So for LiVCuO4 (Imma), we're looking for the biaxial strain in the (010) plane where the mean nearest-neighbour distance comes out at 1.804 Å, within 0.001 Å. The runs are PBEsol, done in Quantum ESPRESSO. The choices are -4.5, -3, -1.5 and 0 %. Those are the only settings we can run.

The first run is at 0 %, and it gives 1.806 Å. Right now we are too high. Here is the physics: stretching a crystal usually moves its atoms apart. That points to -1.5 %. The result is 1.804 Å. This one is within the tolerance. So we are finished. It took two runs.